We sought the biaxial strain in the (010) plane at which Ti4Pb2O9F2 (C2/m) had a band gap of 2.741 eV, within 0.005 eV, and answered the question with r2SCAN in VASP. No settings other than -2, -1, 0, +1 and +2 % could be used for the runs.

The search began at 0 %, where the value came out at 2.722 eV. The value was too low. Since one run alone did not indicate the direction, a second one followed at -2 %, giving 2.668 eV.

A linear estimate from the last two runs placed the target near +0.7 %. The run was made at the nearest available setting, +1 %, and gave 2.740 eV. It fell within the tolerance, so the search stopped at this point.